The longitudinal speed of sound of crystals of four elements and a search for a set value

There are 13 crystals of four elements to choose from. We want one with a longitudinal speed of sound of 3.642 km/s, give or take 0.200 km/s. We calculate one candidate at a time with PET-OMat-S in UPET.

Earlier calculations give the mean nearest-neighbour distance for each candidate. They are listed in the table below.

```
candidate,structure,mean nearest-neighbour distance (Å)
Mg2Hg4Te3S3,P3m1,2.654
Cd5TeSeS3,R3m,2.615
Mg4SiGeO8,P3m1,1.824
Zr2Hf2CN3,C2/m,2.279
NiPdPtRu,Pmmm,2.696
Ge3Sn2Pb2C,R3m,2.546
Li2CdSiGe2,R3m,2.562
Zn3Cd2Te2S3,R3m,2.518
TiTaPb2O6,P4/mmm,2.157
Ti4P2IBr,P-6m2,2.569
MgZn2CdSe4,P-42m,2.534
HfNbW2Si4,Pmm2,2.579
B4SbAsP2,R3m,2.017
```

The choice was guided by earlier results for crystals of four elements. In that group, those with a larger mean nearest-neighbour distance mostly have a lower longitudinal speed of sound.

1. For Li2CdSiGe2, the first candidate, we get 4.230 km/s.
2. The value is too high, so the next crystal needs a larger mean nearest-neighbour distance. We try Mg2Hg4Te3S3 (2.654 Å) and get 3.090 km/s.
3. The last two results give a linear estimate of about 2.609 Å for the mean nearest-neighbour distance. Among those left, Cd5TeSeS3 is nearest, at 2.615 Å. It gives 3.660 km/s.

This result is within the tolerance, so the search is over. This is the crystal we wanted.